Matching a set work function within films that contain silicon

The search covers 11 films that contain silicon and seeks a work function of 4.22 eV, within 0.04 eV, using r2SCAN in VASP for one candidate after another.

Each candidate already has a calculated mean nearest-neighbour distance from earlier work, listed here:

```json
[
  {"candidate": "Hf3Si2(100)", "crystal structure": "P4/mbm", "film": "10.5 Å", "mean nearest-neighbour distance (Å)": 2.603},
  {"candidate": "Si2GeC5(010)", "crystal structure": "Cm", "film": "7.5 Å", "mean nearest-neighbour distance (Å)": 1.677},
  {"candidate": "NiPdSiGe(010)", "crystal structure": "Pmc2_1", "film": "11.8 Å", "mean nearest-neighbour distance (Å)": 2.357},
  {"candidate": "Ta2WMoSi8(010)", "crystal structure": "Cmm2", "film": "8.0 Å", "mean nearest-neighbour distance (Å)": 2.521},
  {"candidate": "SrAlSi(11-20)", "crystal structure": "P-6m2", "film": "10.6 Å", "mean nearest-neighbour distance (Å)": 2.747},
  {"candidate": "Hf2SiC(100)", "crystal structure": "Imm2", "film": "9.3 Å", "mean nearest-neighbour distance (Å)": 2.185},
  {"candidate": "ZrTiSi4(001)", "crystal structure": "C2/m", "film": "14.4 Å", "mean nearest-neighbour distance (Å)": 2.498},
  {"candidate": "NiPdSi2(010)", "crystal structure": "Pmmn", "film": "4.9 Å", "mean nearest-neighbour distance (Å)": 2.354},
  {"candidate": "NiIrSi2(100)", "crystal structure": "Pmn2_1", "film": "3.4 Å", "mean nearest-neighbour distance (Å)": 2.222},
  {"candidate": "NiRuSiGe(100)", "crystal structure": "P2_1", "film": "4.7 Å", "mean nearest-neighbour distance (Å)": 2.386},
  {"candidate": "NiSi(001)", "crystal structure": "P2_13", "film": "6.7 Å", "mean nearest-neighbour distance (Å)": 2.299}
]
```

The search relies on a trend from earlier results for films that contain silicon: where the mean nearest-neighbour distance is larger, the work function is mostly smaller.

The search starts with SrAlSi(11-20), whose work function comes out at 3.68 eV. That is too low, so the next candidate has a smaller mean nearest-neighbour distance: NiRuSiGe(100), with a mean nearest-neighbour distance of 2.386 Å. It gives 4.40 eV. The last two results, joined by a straight line, point to a mean nearest-neighbour distance of about 2.476 Å. ZrTiSi4(001) (2.498 Å) lies nearest and gives 4.25 eV. This crystal meets the target of 4.22 eV, so no further candidate follows.